Which of 12 crystals of space group Amm2 has a volume per atom of 14.230 Å³, within 0.500 Å³? To answer this, the volume per atom is computed for each candidate in turn, with PET-MAD-S 1.6+D3(BJ) in UPET. The following table gives the known mean atomic mass of every candidate.

```
candidate	mean atomic mass (u)
Ga4SbAs3	78.18
Zr3HfO8	48.35
Li5PS4Cl2	22.07
Al2Ga2SbAs3	67.49
AlGa2B3N6	23.57
RbAgB2F8	30.58
MgCd3O4	53.19
MgZn3O4	35.56
AlB5N6	13.76
MoSiN2F4	28.51
Al2Ga2As3N	54.02
Ba2ZrTiO6	50.97
```

For crystals of space group Amm2, a higher mean atomic mass has in earlier results usually been accompanied by a larger volume per atom. The next candidate was selected accordingly.

Starting with Al2Ga2SbAs3, the calculated value is 24.032 Å³. The value exceeds the target. The next candidate therefore has a lower mean atomic mass: MoSiN2F4, at 28.51 u, which gives 14.191 Å³. Its value lies within the tolerance, and it is thus the crystal sought.